**Dependence of the Fermi velocity of ZrTaGe2 (Pmm2) on pressure**

A series of PBEsol calculations with Quantum ESPRESSO was used to identify the pressure at which the Fermi velocity of ZrTaGe2 (Pmm2) comes to 5.54 ×10⁵ m/s, within 0.01 ×10⁵ m/s. Calculations are available only at the following settings: 0, 2.5, 5 and 10 GPa.

We began at 10 GPa, which yields 5.83 ×10⁵ m/s. The first run used the extreme setting and returned a value that was too high. This left settings on a single side of it, of which 2.5 GPa was tried next. The result was 5.62 ×10⁵ m/s.

From a linear estimate based on the last two runs, the target should be reached near -0.4 GPa. The run at 0 GPa, the nearest available setting, gives 5.53 ×10⁵ m/s. This agrees with the target of 5.54 ×10⁵ m/s within the tolerance, and the search ends after three runs.